Which of the crystals that contain aluminium comes closest to the wanted elastic constant C11

Among 8 crystals that contain aluminium, one is sought whose elastic constant C11 equals 183.3 GPa to within 5.0 GPa. Candidates are calculated one by one with SevenNet-0 in SevenNet. The formation energy of each candidate is known from earlier calculations and is listed below.

| candidate | structure | formation energy (eV/atom) |
|---|---|---|
| Al2CoCuRu2 | P4/mmm | -0.286 |
| Ti2AlCu | P3m1 | -0.147 |
| TiAl8Co4 | I4/mmm | -0.538 |
| ScAlSnPbO6 | R3 | -2.289 |
| Al2CuIrRu2 | P4/mmm | -0.372 |
| AlIr | CsCl type | -0.950 |
| Al8Co | I4/mmm | -0.103 |
| YSc2Al2N5 | R3m | -1.484 |

Previous results for crystals that contain aluminium relate the two properties. Those with a higher formation energy mostly have a lower elastic constant C11, and this directs the choice.

1. For the first candidate, Al2CoCuRu2, the calculated elastic constant C11 is 235.3 GPa.
2. To bring the value down, a candidate with a higher formation energy is taken: Al8Co, at -0.103 eV/atom. The result is 81.3 GPa.
3. The last two results, taken on a straight line, point to a formation energy near -0.224 eV/atom. The next candidate is therefore Ti2AlCu, at -0.147 eV/atom, which gives 122.9 GPa.

The search ends without a match. From the results so far and the rule guiding the search, the wanted crystal should have a formation energy between -0.286 eV/atom and -0.147 eV/atom. None of the untried candidates falls in that interval. The closest result was that of Al2CoCuRu2, at 235.3 GPa.